**LaYAl2O6 (R32): the strain along [11-20] under uniaxial stress needed for a wanted maximum zone-centre phonon frequency without LO shift**

The aim is to find the strain along [11-20] under uniaxial stress at which LaYAl2O6 (R32) has a maximum zone-centre phonon frequency without LO shift of 769.0 cm⁻¹, to within 0.9 cm⁻¹. I use r2SCAN+D3(BJ) in the unnamed code. Runs are available at 0, +1.2, +2.4 and +3.6 % and at no other settings.

My first run is at +2.4 %. It gives 763.8 cm⁻¹. The value falls short of the target. With only one run I cannot tell which way to go, so I try +1.2 %, which gives 769.2 cm⁻¹.

The value is close enough to 769.0 cm⁻¹, so I end the search after two runs. Exactly 769.0 cm⁻¹ would lie at roughly +1.24 %, interpolating between runs.